To find the thickness of a film with (100) faces giving MgZn3S4 (Pmn2_1) a mean nearest-neighbour distance of 2.288 Å (tolerance 0.002 Å), a series of SevenNet-0 calculations was run in SevenNet. Permitted settings for the runs: 3.8, 5.7, 7.7 and 9.6 Å.

Run 1 at 7.7 Å gives 2.316 Å. The value is too high, and the direction of change is not yet known, so a second run is made at 9.6 Å, giving 2.331 Å. The last step went in the wrong direction, so the next run is at 3.8 Å, on the other side. It gives 2.287 Å. The result is within the tolerance, so no further runs are needed. Total: three runs.